A search among crystals of space group P-3m1 that contain carbon for a wanted elastic constant C33

Calculations with PET-OMat-S in UPET are used to search 14 crystals of space group P-3m1 that contain carbon. The target is an elastic constant C33 of 397 GPa, with a tolerance of 10 GPa. One candidate is calculated at a time.

We begin with known results. Earlier calculations provide the formation energy of each candidate, as listed below.

| candidate | formation energy (eV/atom) |
|---|---|
| ZrTaAlC | -0.6119 |
| Hf5VC4 | -0.6406 |
| Hf2TaC3 | -0.9244 |
| TaV5Si2C4 | -0.5624 |
| NaAgB2C2 | 0.1604 |
| Ti5VC4 | -0.6694 |
| ZrTa5C6 | -0.7045 |
| TiTa5C6 | -0.6990 |
| Zr5VC4 | -0.6223 |
| Hf3Fe6Sn2C | 0.1567 |
| Ta5AlC6 | -0.4805 |
| LiInB2C2 | 0.0094 |
| Ta2CrC3 | -0.3502 |
| HfTaVC3 | -0.6853 |

Earlier results for crystals of space group P-3m1 that contain carbon show a pattern. Those with a higher formation energy mostly have a lower elastic constant C33. This guides the choice of candidates. The search starts with Ta5AlC6, which gives 501 GPa. The result lies above the target. We therefore turn to a crystal with a higher formation energy: LiInB2C2, at 0.0094 eV/atom. Its value is 168 GPa. A linear estimate from the last two results points to a formation energy near -0.3275 eV/atom. The closest candidate left is Ta2CrC3, with -0.3502 eV/atom. Its value is 394 GPa. This is the crystal we were looking for.